Finding the strain along [001] under uniaxial stress that gives FeCuRe2 (Pmm2) the wanted density

The task is to find out at which strain along [001] under uniaxial stress the density of FeCuRe2 (Pmm2) equals 15.402 g/cm³, within 0.009 g/cm³, using calculations with PBE in VASP. For this question, the runs are limited to -3.6, -2.4, -1.2 and 0 %. Other settings cannot be computed here.

The calculation at 0 % comes first and gives 15.258 g/cm³.

So far the value is too low. Here some physics helps: stretching a crystal usually lowers its density. Following that, we try −1.2 % and get 15.326 g/cm³.

Following a straight line through the last two runs, the target should be at about −2.5 %. So we try −2.4 %, the nearest available setting, and get 15.397 g/cm³.

We have hit the target of 15.402 g/cm³ closely enough, so no more runs are needed. In total the search took three runs.